The 10 crystals of three elements are searched for a band gap of 5.73 eV, within 0.20 eV, by calculating one candidate at a time with mBJ in VASP 6.6.1. Geometries come from a prior relaxation with PBEsol.

The candidates, with their known mean atomic mass:

```
candidate,mean atomic mass (u)
CaCoF4 (Cmmm),29.2
Ce2HfO6 (P-3m1),61.6
Ru4Si3Ge (R3),70.1
InAlN2 (Cm),42.5
MgSeO4 (Cmcm),27.9
Li2HfO3 (Immm),40.1
Zr3SnO8 (Amm2),43.4
Al2SiO5 (P-1),20.3
InAgO2 (P6_3/mmc),63.7
ZnCdO2 (P-4m2),52.4
```

In earlier results for crystals of three elements, the band gap is mostly smaller where the mean atomic mass is higher. Candidates are chosen accordingly.

Starting with Ce2HfO6 gives 1.94 eV. The result is too low, so Li2HfO3 follows, with a lower mean atomic mass of 40.1 u. It yields 5.70 eV. The result is within the tolerance, and this crystal is the one sought.